Which of 13 crystals that contain scandium has a density of states near the Fermi level of 0.16 states/eV per atom, to within 0.04 states/eV per atom? To answer this, the density of states near the Fermi level is calculated for individual candidates in turn, using WC in FLEUR. All crystal structures had been relaxed with PBE before the present calculations were made.

The table below lists the known mean atomic mass for each candidate.

| candidate | structure | mean atomic mass (u) |
|---|---|---|
| ScTa2V | Pmm2 | 114.4 |
| ScP | rock salt | 38.0 |
| LiScCu2O4 | P4/mmm | 30.4 |
| Sc3InB | Pm-3m | 52.1 |
| Sc2PN | P4/mmm | 33.7 |
| ScNiAu2O4 | P-3m1 | 70.2 |
| Sc3PbC | Pm-3m | 70.8 |
| ScS | rock salt | 38.5 |
| LiScFe2O4 | P4/mmm | 28.4 |
| ScCu2IN2 | I-4m2 | 54.5 |
| ScHf3 | P6_3/mmc | 145.1 |
| ScZn2Ru | Heusler | 69.2 |
| ScAlAs2 | R-3m | 55.4 |

The selection relies on a trend seen in earlier results for crystals that contain scandium: those with a higher mean atomic mass mostly have a higher density of states near the Fermi level.

The search begins with Sc2PN. Its density of states near the Fermi level is calculated as 0.08 states/eV per atom.

Since the result falls short of the target, the next candidate should have a higher mean atomic mass. This is ScS (38.5 u), which gives 0.54 states/eV per atom.

Since the result exceeds the target, the next candidate should have a lower mean atomic mass. This is ScP (38.0 u), which gives 0.13 states/eV per atom.

This crystal matches the target of 0.16 states/eV per atom within the tolerance. The search ends after three runs.